Task: find the biaxial strain in the (100) plane at which V3Al3N8 (Pm) has a volume per atom of 11.81 Å³, within 0.01 Å³. The runs use PBEsol in the unnamed code. The available settings are 0, +0.5, +1 and +1.5 %, and no others.

At 0 %, the first run gives 11.73 Å³. The current value is too low. Physics tells us that stretching a crystal usually gives it more volume. This points to +1 %, which gives 11.87 Å³. A straight line through the last two runs reaches the target at about +0.57 %. The nearest available setting is +0.5 %. It gives 11.81 Å³. This is within the tolerance of the target value. We stop here after three runs.